The aim is to find, among 8 films with (010) faces, one with a net spin moment per atom of 1.26 μB within 0.09 μB. Candidates are calculated one at a time with LDA in VASP. The structures used were those relaxed previously with PBEsol, a separate method. Values of density of states near the Fermi level from prior calculations are available for all candidates:

| candidate | crystal structure | film | DOS within 0.2 eV of the Fermi level (states/eV per atom) |
|---|---|---|---|
| FeCoRu(010) | – | 8 Å, Ru at the surface | 1.47 |
| Fe2Co(010) | – | 8 Å, Fe at the surface | 1.13 |
| FeNiB(010) | Ima2 | 10.0 Å | 0.91 |
| FeB4(010) | Pnnm | 5.3 Å | 0.50 |
| NbMn(010) | Cmmm | 13.4 Å | 1.24 |
| VMo2Si5Ge(010) | Cm | 9.0 Å | 0.68 |
| Ir3Ru3Se2O10(010) | – | 10 Å, Se at the surface | 0.70 |
| FeCo(010) | Cmmm | 8.0 Å | 1.16 |

Among films with (010) faces, a higher density of states near the Fermi level has in earlier results mostly gone with a larger net spin moment per atom. The search makes use of this.

The search begins with FeB4(010). Its net spin moment per atom is calculated as 0.03 μB. This is too low, so a crystal with a higher density of states near the Fermi level is taken next: FeNiB(010), whose density of states near the Fermi level is 0.91 states/eV per atom. It gives 0.73 μB. A straight line through the last two results puts the target at a density of states near the Fermi level of about 1.22 states/eV per atom. Of the candidates left, NbMn(010) comes nearest (1.24 states/eV per atom), and it gives 0.09 μB. Against the rule of thumb, NbMn(010) lies further from the target. Other factors besides the density of states near the Fermi level evidently play a part, and the search goes on. As the value is below the target, FeCoRu(010) is tried next, having a higher density of states near the Fermi level (1.47 states/eV per atom). It yields 1.30 μB. This lies within the tolerance of the target, and the crystal is the one looked for. The search ends after four runs.